## Adjusting the biaxial strain in the (001) plane until Si2GeO6 (C222) has the required in-plane stress

Goal: find the biaxial strain in the (001) plane at which Si2GeO6 (C222) has an in-plane stress of -0.53 GPa (±0.10 GPa). All runs used PBE in CP2K. Runs are only available at -1, -0.5, +0.5 and +1 %.

First run at -1 %, result -1.08 GPa. So far the result is too low. Because more stretching needs more tensile stress, the setting moves to +0.5 %, which gives 0.53 GPa. The last two runs, joined by a straight line, put the target near -0.49 %. The closest available, -0.5 %, gives -0.55 GPa. Close enough to -0.53 GPa, so that ends the search after three runs.